The question is at which biaxial strain in its plane the minimum direct gap of BiSb3Se6 (single layer) reaches 0.803 eV, within 0.004 eV. I approached it with PBEsol calculations in VASP 6.6.1. Please keep in mind that only 0, +0.75, +1.5 and +2.25 % can be computed. Intermediate settings are not accessible.

At 0 %, the calculation gives 0.884 eV. Since the starting point was an extreme setting and the result was too high, the search can only move in one direction. The next candidate is +0.75 %, and it yields 0.856 eV.

A straight line through the last two runs reaches the target at about +2.17 %. The nearest available setting is +2.25 %, which gave 0.803 eV. That is close enough to the target of 0.803 eV, and the search concludes after three runs.